I looked for the pressure at which Al2O3 (R-3c) has a band gap of 7.31 eV, allowing 0.01 eV either way, using rSCAN in GPAW. Before these calculations, the structures were relaxed with PBEsol. Only the settings 0, 1.5, 3 and 6 GPa can be run, and no values in between.

A first run at 0 GPa gave a value of 7.01 eV. 3 GPa was tried next, because the first run, made at the end of the range of settings, gave a value that was too low and left candidates on one side only. It gave 7.16 eV. A linear estimate from the last two runs places the target at about 6.0 GPa. I ran the nearest available setting, 6 GPa, and obtained 7.31 eV. As this is within the tolerance, no further runs were needed. The search took three runs in total.

The following table summarises each run in turn, from first to last.

| pressure (GPa) | band gap (eV) |
|---|---|
| 0 | 7.01 |
| 3 | 7.16 |
| 6 | 7.31 |